We search 10 crystals that contain selenium for one with a band gap of 0.254 eV, give or take 0.050 eV, running RPBE+D3 in GPAW for one candidate at a time. We take structures that were relaxed beforehand with PBE+D3(BJ), not with the method of these calculations.

Each candidate comes with a known mean atomic mass, as follows:

```
candidate     structure  mean atomic mass (u)
In2Sb2Te5Se          Cm                119.01
Ga8SeS7            P3m1                 53.82
Zn2Sn2Te3Se3         Cm                 98.79
In8Se5S3           P3m1                 88.10
Sb2Te2Se           R-3m                115.54
Ga8Se5S3           P3m1                 65.55
GaInSe2            C2/m                 85.62
TeSe5                P2                 87.08
Bi2Sb2Te3Se3         Cm                128.12
Al2SeS            P-3m1                 41.25
```

Within crystals that contain selenium, earlier results show that a higher mean atomic mass mostly means a smaller band gap. The search relies on this rule for these crystals only.

1. We start with Ga8SeS7 and get 1.553 eV.
2. Since the value is too high, we try Sb2Te2Se, which has a higher mean atomic mass (115.54 u). Result: 0.000 eV.
3. The linear estimate from the last two results points to a mean atomic mass near 105.45 u. The closest remaining candidate is Zn2Sn2Te3Se3, at 98.79 u. Result: 0.000 eV.
4. The result lies below the target. Next is TeSe5, whose mean atomic mass is lower (87.08 u), and it yields 0.242 eV.

This crystal fits 0.254 eV, so the search closes after four runs.